### Mean nearest-neighbour distance of TaB2 (P6/mmm) as a function of strain along [11-20] under uniaxial stress

For TaB2 (P6/mmm), the strain along [11-20] under uniaxial stress is sought at which the mean nearest-neighbour distance equals 1.986 Å to within 0.001 Å. The runs are done with MS2 in VASP. Runs are available only at 0, +1.2, +2.4 and +3.6 %.

A first calculation at +3.6 % yields 1.975 Å.

The starting setting lay at the limit of the range, and its value was below the target. All remaining candidates lay on one side of it. +1.2 % was tried next and gave 1.986 Å. This is within the tolerance. The search ends after two runs.